This record follows a search through 13 crystals that contain silicon for a Debye temperature of 387 K, within 20 K. Each candidate is calculated in turn with GFN1-xTB, using tblite.

The following table lists the known mean atomic mass of each candidate.

```
candidate          mean atomic mass (u)
SiGe7Sn2C10 (C2)                   44.7
Si2PbN4 (P2_1/m)                   45.6
TaSi5C6 (P3m1)                     32.8
ZrSi5N8 (F-43m)                    24.6
Si3Ge2PbC2 (P3m1)                  57.6
Si2Sn (P3m1)                       58.3
SiGe4Sn5 (Cm)                      91.2
Si2SnN4 (Imma)                     33.0
Si3Sn (P-4m2)                      50.7
NbSi3Ge3C (R3m)                    50.9
Si3Ge2PbC2 (Cmm2)                  57.6
Si3Sn5 (P3m1)                      84.7
ZrSi5N8 (Pm)                       24.6
```

For crystals that contain silicon, earlier results suggest that a higher mean atomic mass usually comes with a lower Debye temperature, and the search follows this. First we calculate NbSi3Ge3C, which gives 231 K. The value lies below the target. The next candidate, Si2SnN4, has a lower mean atomic mass of 33.0 u and yields 819 K. A linear estimate from the last two results points to a mean atomic mass of about 46.2 u. The closest candidate left is Si2PbN4, at 45.6 u. It gives 393 K. The search therefore ends with this crystal.